Be (hcp): reaching a target density by varying the share of Be replaced by Cd

The density of Be (hcp) depends on the share of Be replaced by Cd. Which share of Be replaced by Cd gives 7.7 g/cm³, within 0.3 g/cm³? PBEsol calculations in VASP 6.6.1 are used to find out. Runs are available only at 0, 16.7, 66.7, 83.3 and 100 %.

At 83.3 %, the first run gives 8.4 g/cm³. This is above the target. To find the direction, a second run is made at 16.7 %. It gives 4.3 g/cm³. The last two runs, joined by a straight line, point to about 72 %. The closest available setting is 66.7 %, which gives 7.7 g/cm³. This is within the tolerance. The search ends.